The question to be answered is which of 8 elemental crystals has a Fermi velocity of 14.042 ×10⁵ m/s, within 0.300 ×10⁵ m/s. The Fermi velocity is calculated for one candidate at a time with optB88-vdW in Quantum ESPRESSO. Earlier calculations give the mean nearest-neighbour distance of the candidates, which is tabulated below.

```json
[
  {"candidate": "Ag", "structure": "fcc", "mean nearest-neighbour distance (Å)": 2.925},
  {"candidate": "Al", "structure": "P6_3/mmc", "mean nearest-neighbour distance (Å)": 2.846},
  {"candidate": "Pd", "structure": "P6_3/mmc", "mean nearest-neighbour distance (Å)": 2.780},
  {"candidate": "Au", "structure": "fcc", "mean nearest-neighbour distance (Å)": 2.938},
  {"candidate": "Ag", "structure": "P6_3/mmc", "mean nearest-neighbour distance (Å)": 2.908},
  {"candidate": "Ir", "structure": "fcc", "mean nearest-neighbour distance (Å)": 2.742},
  {"candidate": "Re", "structure": "hcp", "mean nearest-neighbour distance (Å)": 2.756},
  {"candidate": "Rh", "structure": "fcc", "mean nearest-neighbour distance (Å)": 2.712}
]
```

Among elemental crystals, a larger mean nearest-neighbour distance has mostly been found to go with a higher Fermi velocity. The choice of candidates is guided accordingly. Ag (P6_3/mmc) is calculated first. The result is 13.547 ×10⁵ m/s. A value below the target calls for a crystal with a larger mean nearest-neighbour distance. The choice falls on Ag (fcc) (2.925 Å), which yields 14.063 ×10⁵ m/s. The crystal sought has thus been found, after two runs.